This section looks for a crystal among 10 crystals that contain tantalum whose formation energy is -0.616 eV/atom, give or take 0.090 eV/atom. Candidates are calculated one by one with PBEsol in VASP 6.6.1. Earlier calculations give the volume per atom of each candidate, as listed below.

| candidate | volume per atom (Å³) |
|---|---|
| HfTaSi2 (R-3m) | 17.5 |
| LiTa3O8 (Pmmn) | 13.3 |
| TaNb2WO8 (P-1) | 11.5 |
| Ta2Te2Se9 (Fdd2) | 26.6 |
| Ta2NbWP4 (P3m1) | 15.2 |
| Ta2Re3 (R-3m) | 15.7 |
| Ta2C (Pbcn) | 13.6 |
| TaRh3 (Cu3Au type) | 14.2 |
| HfTiTa2Si4 (R3m) | 16.9 |
| TiTaWN3 (P-62m) | 10.6 |

Earlier work on crystals that contain tantalum suggests a helpful rule for them: where the volume per atom is larger, the formation energy is mostly higher as well. This guides the choice.

Starting with HfTiTa2Si4, the calculation gives -0.318 eV/atom. Too high, so a smaller volume per atom is called for. The next choice is Ta2Re3, at 15.7 Å³, and it yields -0.174 eV/atom. This moves away from the target despite the rule of thumb, a reminder that the volume per atom is only a rough guide. We continue with Ta2Re3 set aside. Since the result is above the target, the next candidate should have a smaller volume per atom. We pick Ta2C (13.6 Å³), which gives -0.620 eV/atom. So this crystal is the one sought, found in three runs.